The effective hole mass of LiYPCl (R3m) depends on the biaxial strain in the (0001) plane. The setting at which it reaches 1.692 mₑ, within 0.040 mₑ, is located here by calculations with PBE+D3(BJ) in VASP. Only the settings 0, +0.75, +1.5 and +2.25 % are accessible to calculation.

A first calculation at 0 % yields 1.562 mₑ. The first run used a setting at one end of the available range, and its result was too low. Only settings on one side therefore remain, and the next run uses +1.5 %, which gives 1.916 mₑ.

On a linear estimate from the preceding two runs, the target should be met near +0.55 %. The next run is at +0.75 %, the nearest setting available, and gives 1.698 mₑ. This value lies within the tolerance, so no further runs are needed.